### The uniaxial stress of Y3TaO7 (C222_1) as a function of strain along [010] under uniaxial stress

We search for the strain along [010] under uniaxial stress that brings the uniaxial stress of Y3TaO7 (C222_1) to 2.551 GPa within 0.500 GPa, using PBEsol in VASP. Runs are available at -2, -1, +1 and +2 % and at no other setting.

At -2 %, the first calculation yields -4.791 GPa. It is known that more stretching needs more tensile stress. As the present result is too low, the search continues with -1 % and finds -2.403 GPa. A straight line through the last two runs reaches the target at about +1.1 %. The nearest available setting, +1 %, gives 2.400 GPa. The result lies within the tolerance, which ends the search after three runs.